Search over share of In replaced by B for InAs (zinc blende): the Young's modulus should come to 91.9 GPa within 4.0 GPa. Calculations: PET-OMAD-S, UPET. Only the settings 0, 25, 50, 75 and 100 % are open for runs.

First run at 0 %: 67.9 GPa. With the first run at one end of the range and its value too low, there is only one direction left to search. 50 % comes next and yields 93.4 GPa. This is within the tolerance, so the search ends. Exactly 91.9 GPa corresponds to about 47.1 %, by interpolation.